Searching crystals of space group Imm2 for a target minimum direct gap

Out of 8 crystals of space group Imm2, we want one whose minimum direct gap comes to 2.00 eV, with a tolerance of 0.06 eV. The minimum direct gap is computed with B3LYP in VASP, one candidate after another. The crystal structures had been relaxed with r2SCAN before these calculations.

The table below lists the mean atomic mass of each candidate, which is already known.

| candidate | mean atomic mass (u) |
|---|---|
| Al3As2P | 43.6 |
| Ga3As2P | 65.0 |
| In3As2P | 87.5 |
| AlIn2P3 | 58.3 |
| Hg3TeSeS | 140.1 |
| AlIn2As3 | 80.2 |
| AlIn2Sb3 | 103.7 |
| Cd3TeSeS | 96.0 |

The choice is guided by what earlier results show for crystals of space group Imm2: where the mean atomic mass is higher, the minimum direct gap is mostly smaller. The search begins with Cd3TeSeS. Its minimum direct gap is 1.65 eV. To bring the result up, we choose AlIn2As3, whose mean atomic mass of 80.2 u is lower. Its result is 1.32 eV. The result for AlIn2As3 breaks the rule of thumb, a reminder that the mean atomic mass is not the only factor. The search continues. Since the result is too low, the next candidate should have a lower mean atomic mass. We take AlIn2P3 (58.3 u) and get 2.43 eV. From a straight line through the last two results, the target should sit at a mean atomic mass of about 66.8 u. Ga3As2P, with 65.0 u, is the nearest remaining candidate and gives 2.00 eV. This is the crystal we were looking for, so the search stops here.